Selecting among crystals of space group Pmn2_1 a crystal with a chosen Young's modulus

In this example we ask which of 10 crystals of space group Pmn2_1 has a Young's modulus of 189.66 GPa, within 8.00 GPa. The Young's modulus is calculated for one candidate at a time, using PET-MAD-S 1.6 in UPET. Earlier calculations have already given the mean nearest-neighbour distance of every candidate. These values are collected in the following table.

| candidate | mean nearest-neighbour distance (Å) |
|---|---|
| HfPtSi2 | 2.5770 |
| InCd2AgS4 | 2.5022 |
| TiNbO4 | 1.9702 |
| TiWO4 | 1.9358 |
| HfIrSi2 | 2.5488 |
| ZnAlPd4 | 2.5613 |
| K3AuSi3Ge | 2.7569 |
| NbMoS4 | 2.3848 |
| Sr2Ca2SiGe | 3.1155 |
| IrAsS | 2.3786 |

For crystals of space group Pmn2_1, earlier results suggest a simple rule: where the mean nearest-neighbour distance is larger, the Young's modulus is mostly lower. We let this rule guide the search.

1. Our starting candidate is TiWO4, whose Young's modulus is found to be 295.19 GPa.
2. Since the value is too high, the next candidate should have a larger mean nearest-neighbour distance. We take IrAsS (2.3786 Å) and find 232.12 GPa.
3. If we draw a straight line through the last two results, we expect the target near a mean nearest-neighbour distance of 2.6767 Å. The closest remaining crystal is K3AuSi3Ge (2.7569 Å), which yields 27.19 GPa.
4. The last two results define a straight line, which reaches the target at a mean nearest-neighbour distance of approximately 2.4570 Å. The remaining candidate nearest to this is InCd2AgS4, with 2.5022 Å, and it gives 37.72 GPa.
5. The result lies below the target. We therefore turn to NbMoS4, which has a smaller mean nearest-neighbour distance of 2.3848 Å, and obtain 160.87 GPa.

At this point the search has no crystal to propose. With 189.66 GPa as the goal, the results so far and the rule we followed indicate a mean nearest-neighbour distance between 2.3786 Å and 2.3848 Å for the wanted crystal. None of the remaining candidates has a value in that range. For reference, the closest result was that of NbMoS4, at 160.87 GPa.